At which biaxial strain in the (001) plane does the mean nearest-neighbour distance of MgZnO2 (Pm) come to 1.9842 Å, within 0.0008 Å? Calculations with PBE, performed in VASP 6.6.1, are used to answer this. Calculations are available only at the following settings: -2.25, -1.5, -0.75 and 0 %.

The first run, at 0 %, gives 1.9906 Å. With the result too high, the next setting is chosen on the side indicated by physics: stretching a crystal usually moves its atoms apart. The run at -1.5 % returns 1.9819 Å. The results at -1.5 % and 0 % lie on either side of the target. A run at -0.75 %, between them, gives 1.9861 Å. No setting is found. The target of 1.9842 Å falls between the results of -1.5 % and -0.75 %, which are adjacent settings, and neither is within the tolerance. The result for -0.75 %, 1.9861 Å, is the closer of the two. Linear interpolation gives about -1.09 % as the setting that would meet the target.

The table below lists each run described above, in the order performed.

| strain (%) | mean nearest-neighbour distance (Å) |
|---|---|
| 0 | 1.9906 |
| -1.5 | 1.9819 |
| -0.75 | 1.9861 |